Band gap of MnGeO3 (R-3) as a function of strain along [0001] under uniaxial stress

The question is: what strain along [0001] under uniaxial stress brings the band gap of MnGeO3 (R-3) to 0.970 eV, to within 0.007 eV? The calculations use PBEsol in Quantum ESPRESSO 7.5. The available settings are -3.6, -2.4, -1.2 and 0 %. Values between them cannot be run.

Run 1 is at 0 % and gives 1.066 eV.

The result of the first run, made at the edge of the range of settings, was above the target. This leaves settings on one side only. Of these, -1.2 % is run next, with the result 1.022 eV.

A straight line through the last two runs reaches the target at about -2.6 %. The nearest available setting is -2.4 %, and it gives 0.970 eV.

This lies within the tolerance around the target, and the search is complete after three runs.